The search looks for the strain along [100] under uniaxial stress that brings the mean nearest-neighbour distance of OsP2 (Pnnm) to 2.264 Å within 0.002 Å, using LDA calculations in VASP. Calculations can be run at -2, -1, 0, +1 and +2 % and at no other settings.

A first run at -2 % yields 2.255 Å. The current value is too low. Since stretching a crystal usually moves its atoms apart, the next run uses -1 %, which gives 2.263 Å. This is within the tolerance, so the search ends.